The question is which biaxial strain in the (001) plane gives CsF (rock salt) a mean nearest-neighbour distance of 2.9327 Å, within a tolerance of 0.0030 Å. Each step is a calculation with PBEsol+D3, carried out in SIESTA. Runs are available at 0, +1, +2 and +3 % and at no other settings.

At 0 %, the opening run comes out at 2.9565 Å. The search began at the edge of the range, where the result turned out too high. That narrowed the options to settings on one side only, and the following run, with +1 %, gives 2.9410 Å. A straight line through the last two runs reaches the target at about +1.5 %. The nearest available setting is +2 %, which gives 2.9278 Å. The search closes without a match. The target of 2.9327 Å lies between the results for +1 % and +2 %, two adjacent settings, but both miss by more than the tolerance allows. Of the pair, +2 % comes nearest with 2.9278 Å. Interpolating linearly between them puts the target at about +1.6 %.